Which of 13 crystals of four elements has a formation energy of −2.5183 eV/atom, within 0.1000 eV/atom? Candidates are calculated one at a time with PBE in VASP 6.6.1.

Candidates and their known mean atomic mass:

```
candidate	structure	mean atomic mass (u)
Nb2VMn8Al	P3m1	58.60
ZnGeSbP	Pmm2	72.69
PdPtSiGe	Pmc2_1	100.55
SrHfRu2Ge2	Pmn2_1	102.25
Sc6Ga8Tl8Ni7	Fm-3m	99.08
Li2NiRh2Si2	Pbam	47.79
La3Zn4Ni2Pd2	Immm	91.68
NaLiNb2O6	R3	31.17
ZnCuSn2O6	R3	46.23
LaCoSO2	Pmm2	52.38
GaCuAsCl	I2_12_12_1	60.91
Ni6Pt2Si7Ge	Pm	63.22
Mg5ZnSi2O10	C2/m	22.39
```

In earlier results on crystals of four elements, mean atomic masses and formation energies mostly rise together, a higher mean atomic mass going with a higher formation energy. The search relies on this.

1. Starting with ZnCuSn2O6, the result is −1.2935 eV/atom.
2. Since the value is too high, the next candidate is Mg5ZnSi2O10, whose mean atomic mass is lower (22.39 u). Result: −2.6024 eV/atom.

This is the crystal being looked for. The search ends after two runs.